To find the crystal among 11 crystals that contain phosphorus whose formation energy is -0.301 eV/atom, within 0.030 eV/atom, the candidates were calculated one by one with the unnamed plane-wave code at the LDA level. The following table gives the mean atomic mass of each candidate, which was known before the search.

| candidate | structure | mean atomic mass (u) |
|---|---|---|
| BP | wurtzite | 20.9 |
| ZrPI | P3m1 | 83.0 |
| AlInP2 | R3m | 50.9 |
| LiTiPO5 | Pnma | 20.7 |
| SrNbPS6 | P312 | 44.9 |
| Al2AsP | R3m | 40.0 |
| Ga3InSbP3 | R3m | 67.3 |
| In4As3P | P-43m | 89.4 |
| Ti2GaP3 | P-6m2 | 43.1 |
| Al5As2P3 | R3m | 37.8 |
| BiPS4 | I-4 | 61.4 |

For crystals that contain phosphorus, earlier results indicate that a higher mean atomic mass usually goes together with a higher formation energy. This helped in deciding which candidate to try. I started with SrNbPS6, and its formation energy comes out as -0.909 eV/atom. The result is too low, which points to a higher mean atomic mass. The next candidate is therefore BiPS4, with a mean atomic mass of 61.4 u, and it gives -0.318 eV/atom. Since this result lies within the tolerance, this crystal is the one being looked for, and the search was complete after two runs.